The task is to find the strain along [0001] under uniaxial stress that brings the density of La2O3 (P-3m1) to 6.61 g/cm³, within 0.01 g/cm³. Each run is a calculation with SevenNet-l3i5+D3(BJ) in SevenNet 0.13.0. Runs are possible at -2, -1, 0, +1 and +2 %, and at no other setting.

The first run, at −1 %, gives 6.71 g/cm³. So far the result is too high. It is known that stretching a crystal usually lowers its density. The search therefore moves to 0 %. The value there is 6.67 g/cm³. The direction was correct, yet the target was not reached. We continue to +1 %. The result is 6.64 g/cm³. On a linear estimate, the target lies at about +2.0 %. The nearest setting we can use is +2 %. There the value is 6.61 g/cm³. The result is close enough to 6.61 g/cm³. The search is complete after four runs.